The maximum zone-centre phonon frequency without LO shift was to come to 1030.07 cm⁻¹, within 20.00 cm⁻¹, for one of 11 crystals that contain magnesium. The candidates were calculated singly with SevenNet-l3i5 in SevenNet. The table below lists the volume per atom of each candidate, taken from earlier calculations.

| candidate | structure | volume per atom (Å³) |
|---|---|---|
| MgHg7O8 | Cm | 17.3 |
| MgZnSnO4 | Imma | 11.9 |
| Mg3CuS4 | P-6m2 | 20.3 |
| Mg6Se5S | R3 | 26.3 |
| Mg3Au8Pd | P-4m2 | 19.6 |
| MgSn2TeO6 | Fm-3m | 12.8 |
| MgTiO3 | P4mm | 12.9 |
| MgGe2TeO6 | Fm-3m | 11.9 |
| Mg4AsCl5 | P-62m | 25.6 |
| MgZnF4 | Cmmm | 11.8 |
| MgBe3O4 | P3m1 | 8.2 |

Earlier results for crystals that contain magnesium showed that those with a larger volume per atom mostly had a lower maximum zone-centre phonon frequency without LO shift. This guided the choice of candidates.

First, MgTiO3 was calculated: 821.76 cm⁻¹.

The result was too low. Next came MgBe3O4, with a smaller volume per atom of 8.2 Å³, which gave 1032.29 cm⁻¹.

That result was within the tolerance, and the search among the crystals ended with this one.